# Adjusting the pressure to obtain a given volume per atom in NaLaSn2O6 (Fm-3m)

I looked for the pressure at which the volume per atom of NaLaSn2O6 (Fm-3m) reaches 12.86 Å³, within 0.03 Å³, by calculating it with r2SCAN in the unnamed code. Only 0, 2.5, 5, 7.5 and 10 GPa can be used as settings.

A first run at 0 GPa results in 13.06 Å³. The value so far is too high. Since pressure lowers the volume per atom, I moved to 5 GPa, which gave 12.72 Å³.

Drawing a straight line through the two most recent results puts the target at roughly 2.9 GPa. The nearest setting I can use is 2.5 GPa. It gives 12.88 Å³. That is close enough to the target of 12.86 Å³, and no further runs were needed.

I summarize every run from this section in the following table, in the order in which it was made.

| pressure (GPa) | volume per atom (Å³) |
|---|---|
| 0 | 13.06 |
| 5 | 12.72 |
| 2.5 | 12.88 |